Here's the question: at which strain along [010] under uniaxial stress does the band gap of Pb3TeSe2 (Immm) reach 0.684 eV, to within 0.010 eV? We answer it with HSE06@PBE calculations in GPAW. Just so it's clear where the structures come from, they had been relaxed with PBE beforehand, not with the method used for these values. Our options for the calculation are -2.4, -1.6, -0.8 and 0 %. Any answer has to be one of these.

At 0 %, the first calculation comes out at 0.754 eV. Look at where we started: an end of the range, and the value was already too high. Only one direction is left, so we go to −0.8 %, which gives 0.712 eV.

If the change were linear, the target would be at about −1.33 %. Nearest to that is −1.6 %, and the run there gives 0.662 eV. So the search ends without a hit. −1.6 % and −0.8 % are neighbours, and 0.684 eV falls between their results, but neither is within the tolerance. The closer one is −1.6 %, at 0.662 eV. A straight line between the two reaches 0.684 eV at about −1.25 %.